We search 15 films with (110) faces that contain copper for one with a work function of 4.70 eV, within 0.03 eV, computing candidates one by one with PBE in the unnamed code.

Known values of the mean nearest-neighbour distance, taken from earlier calculations, are given for all candidates in the table.

```
candidate           crystal structure                     film  mean nearest-neighbour distance (Å)
NiCuAgSn(110)                   F-43m                    6.7 Å                               2.6494
Al6Co5Ni5Cu4(110)                   –  10 Å, Cu at the surface                               2.4376
TiCu(110)                      P4/nmm                    8.8 Å                               2.5600
Al2Cu(110)               antifluorite                    4.1 Å                               2.4922
YCu(110)                    CsCl type                   14.5 Å                               2.8898
CoCu3(110)                      Fm-3m                    4.1 Å                               2.4401
Al2CuIr(110)                     Cmme                   10.8 Å                               2.5293
Hf4ZnCuPt2(110)                     –   9 Å, Zn at the surface                               2.7876
Hf4MnCuPt2(110)                     –   9 Å, Mn at the surface                               2.6668
CuSn4(110)                       Ccce                    5.7 Å                               2.7194
Hf4CuAuPt2(110)                     –   9 Å, Au at the surface                               2.7906
InNi2Cu2Ag2Sn(110)                  –   9 Å, In at the surface                               2.6471
CoCuAuPt(110)                    Pmm2                    6.7 Å                               2.6028
Co2CuAg(110)                     P4mm                    7.6 Å                               2.4491
Ni2Cu2Ag2SnSb(110)                  –   9 Å, Sb at the surface                               2.6071
```

Among films with (110) faces that contain copper, a larger mean nearest-neighbour distance has mostly gone with a smaller work function in earlier results, and the search uses this as a guide. The first candidate is YCu(110), with a work function of 3.24 eV. Since the result falls short, the next pick has a smaller mean nearest-neighbour distance: Al6Co5Ni5Cu4(110) at 2.4376 Å, yielding 4.80 eV. The linear estimate from the last two results is a mean nearest-neighbour distance of about 2.4666 Å. Co2CuAg(110), with 2.4491 Å, is nearest among those left and gives 4.48 eV. Below target, so we choose a smaller mean nearest-neighbour distance. CoCu3(110) (2.4401 Å) gives 4.71 eV. The search is therefore over: this crystal meets 4.70 eV.